The task is to locate the pressure at which Al2PBr (P-6m2) reaches a lattice parameter a of 3.76 Å, with a tolerance of 0.01 Å. Calculations were done with rev-vdW-DF2 in VASP 6.6.1. Only the following settings can be checked: 0, 2, 4 and 8 GPa.

A first calculation at 2 GPa returns 3.74 Å. Current result: too low. It is known that pressure usually shortens the lattice parameters. That points to 0 GPa, which gives 3.81 Å. No available setting meets the target. Neighbours 0 GPa and 2 GPa bracket 3.76 Å, yet both miss the tolerance. Closest: 2 GPa, at 3.74 Å. Linear interpolation puts the target at about 1.4 GPa.